Which of 15 films with (001) faces has a work function of 3.57 eV, to within 0.08 eV? We calculate the work function one candidate at a time with PBE in SIESTA. The mean nearest-neighbour distance of each candidate is known from previous calculations and is given in the table.

```
candidate       crystal structure                     film  mean nearest-neighbour distance (Å)
BaSi(001)                    Cmcm                   10.4 Å                                 2.92
Zr3PbSb2(001)                   –   8 Å, Pb at the surface                                 2.93
Fe5Ni7Ru2(001)                  –   9 Å, Ru at the surface                                 2.46
CaSi(001)                    Cmcm                    3.9 Å                                 2.70
Cu2Ru(001)                 I4/mmm                    5.8 Å                                 2.56
CoNiSiGe(001)                P2_1                    9.2 Å                                 2.35
Ni4W(001)                    I4/m                    7.1 Å                                 2.46
W(001)                        bcc                    4.8 Å                                 2.70
Cu(001)                       fcc                    3.6 Å                                 2.51
Ni2SiGe(001)               P2_1/m                   11.5 Å                                 2.32
SnPbBi2(001)                    –  13 Å, Sn at the surface                                 3.12
Fe5Ni7Cu2(001)                  –   9 Å, Cu at the surface                                 2.45
VNi2(001)                    Immm                   15.0 Å                                 2.51
In(001)                       fcc                    9.5 Å                                 3.37
Ni3Sn2Sb2(001)               C2/m                   10.4 Å                                 2.59
```

For films with (001) faces, earlier results suggest that as the mean nearest-neighbour distance rises, the work function tends to fall. That helps in choosing which candidate to try.

1. The first candidate is CoNiSiGe(001), and its work function comes out as 4.31 eV.
2. The result is above the target. Next is Ni3Sn2Sb2(001), with a larger mean nearest-neighbour distance of 2.59 Å, which gives 4.25 eV.
3. This is too high, so we go to a crystal with a larger mean nearest-neighbour distance: Zr3PbSb2(001), whose mean nearest-neighbour distance is 2.93 Å. It gives 3.65 eV.

The search ends with Zr3PbSb2(001), which gives 3.65 eV. This took three runs.